Goal: a mean nearest-neighbour distance of 1.949 Å for BP (wurtzite), within 0.001 Å, by tuning the pressure. Calculations: PBEsol in ABINIT 10.8.3. For this, I am restricted to runs at 0, 1.5, 3 and 6 GPa.

The first run, at 3 GPa, gives 1.943 Å. The current value is too low, and pressure usually brings the atoms closer together. That points me to 0 GPa, which came out at 1.954 Å. The last two runs, joined by a straight line, point to about 1.4 GPa. The closest I can take is 1.5 GPa, which gives 1.949 Å. This is within tolerance, so the search ends after three runs.